We want to find the biaxial strain in the (010) plane at which PbAs2S4 (Pnma) has a density of 4.758 g/cm³, to within 0.010 g/cm³. The calculations are done with PBE in GPAW. Keep in mind that calculations are possible at -0.75, 0, +0.75 and +1.5 % and at no other settings.

At 0 %, the first calculation gives 4.889 g/cm³.

Known from physics: stretching a crystal usually lowers its density. With the current value too high, the search moves to +0.75 % and obtains 4.825 g/cm³.

A straight line through the last two runs reaches the target at about +1.54 %. The nearest available setting is +1.5 %, which gives 4.761 g/cm³.

Since this value is within the tolerance, we stop here, after three runs.